# Which of the crystals that contain oxygen has the wanted band gap

Our target is a band gap of 4.12 eV, with a tolerance of 0.20 eV, somewhere among 8 crystals that contain oxygen. We calculate the candidates one by one with HSEsol in VASP 6.6.1. Before these calculations, the structures had been relaxed with PBEsol. To guide the choice, here is the mean atomic mass of every candidate, known before the search.

| candidate | mean atomic mass (u) |
|---|---|
| V2Zn2O7 (C2/m) | 31.33 |
| MgHgO2 (P-4m2) | 64.22 |
| SnO2 (I4_1/amd) | 50.24 |
| BaSrHfTiO6 (Pmm2) | 54.73 |
| Ba2H3NO6 (P-62m) | 32.31 |
| Sr2HfRuO6 (I4/m) | 55.08 |
| BaSr3Sn4O12 (Pmm2) | 53.35 |
| Eu3SO2 (P-3m1) | 86.66 |

To choose the next candidate, the workflow relies on earlier results for crystals that contain oxygen: in these, a higher mean atomic mass mostly comes with a smaller band gap.

First up is MgHgO2, with a result of 1.14 eV. Too low, so we choose a lower mean atomic mass. The next candidate is Ba2H3NO6 (32.31 u), which gives 4.23 eV. This crystal therefore meets the target of 4.12 eV, and the search is complete after two runs.